### Finding the biaxial strain in the (0001) plane that gives Si (P6_3/mmc) the wanted maximum zone-centre phonon frequency without LO shift

Goal: find the biaxial strain in the (0001) plane at which the maximum zone-centre phonon frequency without LO shift of Si (P6_3/mmc) is 517.8 cm⁻¹, give or take 1.0 cm⁻¹. The calculations are done with PBEsol in VASP. The available settings are -2.25, -1.5, -0.75 and 0 %, and no others can be run.

Starting at 0 %, we get 503.4 cm⁻¹.

The first run already used the setting at one end of the range, and the result came out too low. That leaves only the settings on one side, so the next run uses −0.75 %, which gives 510.4 cm⁻¹.

A linear estimate from the last two runs gives about −1.54 %. The nearest setting we can use is −1.5 %, and it gives 517.2 cm⁻¹.

The target of 517.8 cm⁻¹ is met within the tolerance, and the search ends here.